Finding the biaxial strain in the (0001) plane at which Co6Pd (P-3m1) has the desired strain normal to the plane

The aim is to find the biaxial strain in the (0001) plane at which the strain normal to the plane of Co6Pd (P-3m1) comes to 0.370 %, within 0.080 %. Calculations with PET-OMat-S in UPET are used for this. The available settings are limited to -1.5, -0.75, +0.75 and +1.5 %, and no runs can be made at other values.

The first run, at +1.5 %, gives -0.954 %. As a crystal that is stretched in a plane usually gets thinner across it, and the present result is too low, the setting -0.75 % lies on the appropriate side. Its run gives 0.414 %. The run at -0.75 % gives 0.414 %, which meets the target. Two runs were needed in total.